We look for a crystal with a Debye temperature of 402.10 K, give or take 10.00 K, among 15 crystals that contain cobalt. The calculations use PET-OMat-S in UPET and are done for one candidate at a time. Before the search, we gather the volume per atom of each candidate from earlier calculations into a table.

| candidate | structure | volume per atom (Å³) |
|---|---|---|
| Co3NiSi2 | P2_1/m | 10.7 |
| FeCo8Ni3 | P-31m | 10.9 |
| CoCu | P-3m1 | 11.3 |
| VCoSi | P-62m | 12.1 |
| CoPdRu2 | P4/mmm | 13.4 |
| Mn3Co2Ni4Pt3 | P2/m | 12.7 |
| CoIrGe2 | P2_1 | 14.1 |
| Co2NiPt | P4/mmm | 12.2 |
| Fe7Co | Cmmm | 11.4 |
| FeCo6Pd | Pmm2 | 11.4 |
| MnFeCo6Si8 | R3 | 11.0 |
| CoCu | Fd-3m | 11.3 |
| Al4CoNiPt2 | I4mm | 13.4 |
| Fe2CoPd | P4/mmm | 12.7 |
| Co2Pt2SiGe3 | Pm | 14.7 |

Since earlier results for crystals that contain cobalt show the Debye temperature mostly falling as the volume per atom rises, we choose candidates with this in mind.

Our first choice is Mn3Co2Ni4Pt3, which gives 376.21 K.

This is too low, so we turn to a crystal with a smaller volume per atom: Co2NiPt, with 12.2 Å³. It gives 405.68 K.

We can stop here, since Co2NiPt gives 405.68 K, close enough to the target of 402.10 K.